This brief searches 13 crystals of four elements for a band gap of 2.5 eV within 0.1 eV. Candidates are calculated one by one with HSE06@PBE in GPAW. The geometries used were relaxed with PBEsol in advance.

The table gives the known mean atomic mass for every candidate.

```
candidate          mean atomic mass (u)
Cd6TeSe2S3 (Cm)                   88.02
RbKHgO2 (Cmcm)                    71.43
ZnAl4SnO8 (C2/m)                  30.00
TaNb3N4O4 (Cm)                    48.31
KAg2SbTe4 (I-42m)                110.87
Sr2MgMoO6 (I4/m)                  39.15
Zn4Be2Se3S3 (Cm)                  51.05
LiSiNO (Pca2_1)                   16.26
BaSrPdO3 (Imm2)                   63.23
Mg2ZrHfO6 (Fm-3m)                 41.43
BaCdBiF (P4/nmm)                 119.43
Zn5PbTe5Se (P3m1)                104.26
Cs2RbKS6 (Cm)                     58.27
```

For crystals of four elements, earlier data link a higher mean atomic mass to a smaller band gap in most cases, and this steers the selection. The search starts with TaNb3N4O4, which gives 3.1 eV. That is too high. The next candidate has a higher mean atomic mass: Cs2RbKS6 (58.27 u), which gives 2.5 eV. Close enough to 2.5 eV, so this crystal is the one looked for.